Question: at what biaxial strain in the (001) plane does the band gap of Mg2GeO4 (I-42d) reach 5.025 eV, within 0.008 eV? I answered this with HSE06 calculations in VASP. There are no runs outside -3, -1.5, 0, +1.5 and +3 %, so intermediate settings cannot be checked.

A first run at -3 % yields 5.192 eV. Too high at the extreme setting means the remaining settings are all on one side. The next run uses -1.5 % and returns 5.191 eV. That step went the right way but not far enough, so next is 0 %: 5.168 eV.

The change was in the right direction but too small. A run at +3 % gives 5.022 eV. This meets the target within the tolerance. Total: four runs. The exact value 5.025 eV lies at about +2.94 %, by interpolation between runs.